The strain along [001] under uniaxial stress at which the volume per atom of NbWO4 (Cmmm) reaches 11.62 Å³ within 0.01 Å³ is sought. It is determined by PBE calculations with CP2K. The settings available for runs are limited to 0, +0.75, +1.5 and +2.25 %.

The first run, at +1.5 %, gives 11.66 Å³. It is known that stretching a crystal usually gives it more volume. With the current value too high, 0 % was therefore chosen next, and 11.58 Å³ was obtained.

Linear estimation from the last two runs gives about +0.75 %. The run is made at +0.75 %, the closest available, with the result 11.62 Å³. Since the target is reached within the tolerance, the search is complete.

The table below gives every run described above, in the sequence in which the runs were carried out.

```
strain (%),volume per atom (Å³)
1.5,11.66
0,11.58
0.75,11.62
```